**Locating a target net spin moment per atom within a set of crystals that contain zirconium**

Among 12 crystals that contain zirconium, we searched for one with a net spin moment per atom of 0.45 μB, within 0.03 μB, calculating one candidate at a time with FLEUR at the PW91 level. Structural relaxation preceded these calculations and was done with PBEsol.

For each candidate, the table below gives the density of states near the Fermi level obtained in earlier calculations.

\begin{tabular}{lr}
\hline
candidate & DOS within 0.2 eV of the Fermi level (states/eV per atom) \\
\hline
ZrMn2 (cubic Laves) & 1.07 \\
Sr2ZrOsO6 (P4/mmm) & 0.33 \\
ZrCrN2 (P4/mmm) & 0.35 \\
ZrRuN2 (P4/mmm) & 0.72 \\
ZrFe2 (cubic Laves) & 0.89 \\
Zr2FeBiTe2 (P-4m2) & 0.77 \\
Sr2ZrRuO6 (P4/mmm) & 0.36 \\
ScZrVMn (Pmmm) & 1.33 \\
Ba2ZrMoO6 (Fm-3m) & 0.39 \\
ZrVGe2 (P4/mmm) & 0.81 \\
ZrTi2VN4 (P2/m) & 0.42 \\
ZrCr2N3 (I4/mmm) & 0.36 \\
\hline
\end{tabular}

Earlier results for crystals that contain zirconium show that those with a higher density of states near the Fermi level mostly have a larger net spin moment per atom. This guides the choice among the candidates. The search starts with ZrVGe2, which yields a net spin moment per atom of 0.17 μB. Being too low, this led us to a candidate with a higher density of states near the Fermi level, namely ZrMn2 (1.07 states/eV per atom), for which the calculation gives 0.46 μB. This crystal is therefore the one that was looked for, and the search ends after two runs.